At which biaxial strain in the (001) plane does the electronic permittivity of CsF (rock salt) reach 2.356, give or take 0.006? Calculations with PBEsol in Quantum ESPRESSO 7.5 can answer that. Runs are possible at 0, +1.5, +3 and +4.5 %, and at no other settings.

To begin with, a run at 0 % gives 2.425. The opening run sat at one end of the range of settings, and its value was too high. With only one direction left to explore, we move to +3 %, which produces 2.367.

That was a step the right way, but not a big enough one. At +4.5 %, further along, the result is 2.338. The search ends without a match. Settings +3 % and +4.5 % sit next to each other and bracket the target of 2.356, but both results miss it by more than the tolerance. Of the two, +3 % comes closer, with 2.367. Drawing a straight line between them puts the target at roughly +3.6 %.